The target is a bulk modulus of 227.9 GPa, with a tolerance of 7.0 GPa, among 12 crystals of space group Pm. Each candidate is calculated separately with PET-OMAD-S in UPET 0.3.1. The table lists the volume per atom for each candidate, as obtained in earlier calculations.

| candidate | volume per atom (Å³) |
|---|---|
| Al3InAs4 | 24.11 |
| ScAl6GaN8 | 11.02 |
| Al3In3Sb5As | 30.54 |
| Zn8TeSe3S4 | 21.39 |
| Hf2Ta3V3C8 | 10.53 |
| Be3CdTe2Se2 | 22.16 |
| Zr3HfSi4 | 17.14 |
| ZrHf3CN3 | 11.69 |
| Nb5Pt3Si8 | 14.97 |
| Al10Sb5As2P3 | 24.95 |
| ZrTiMo2Si4 | 14.72 |
| TaNbP2 | 17.51 |

The choice follows a trend seen in earlier results for crystals of space group Pm: those with a larger volume per atom mostly have a lower bulk modulus.

The first candidate is TaNbP2, with a bulk modulus of 163.9 GPa. Since the value falls short, a candidate with a smaller volume per atom comes next. That is ZrHf3CN3 (11.69 Å³), which gives 227.0 GPa. This is close enough to 227.9 GPa, and the search ends here after two runs.